**Elastic constant C11 among crystals that contain cadmium**

We search 11 crystals that contain cadmium for an elastic constant C11 of 187.37 GPa, within 5.00 GPa. The calculations use MACE-MPA-0 in MACE. One candidate is done at a time. Below is the mean nearest-neighbour distance for each candidate, taken from earlier calculations.

```
candidate    structure  mean nearest-neighbour distance (Å)
MnCd         CsCl type                                2.840
Zn5CdTeS5         P3m1                                2.407
CdTe         rock salt                                3.072
Cd2AsI            R-3m                                2.928
Sc3ZnGaCdO8        R3m                                2.063
MgGa4CdO8        F-43m                                2.027
Nb2Cd3P4         P-43m                                2.526
HgCdSe2         P4/mmm                                2.889
TiCdNiCu          P4mm                                2.608
Ca8ZnCdO10        R-3m                                2.378
Zn4CdAu2Pt        R-3m                                2.668
```

Among crystals that contain cadmium, earlier results link the two properties. When the mean nearest-neighbour distance is larger, the elastic constant C11 is mostly lower. The choice follows this. For TiCdNiCu, the first candidate, the calculation gives 142.26 GPa. Too low. Next comes a crystal with a smaller mean nearest-neighbour distance, Ca8ZnCdO10 (2.378 Å). Result: 186.88 GPa. The result is within the tolerance. The search ends with this crystal.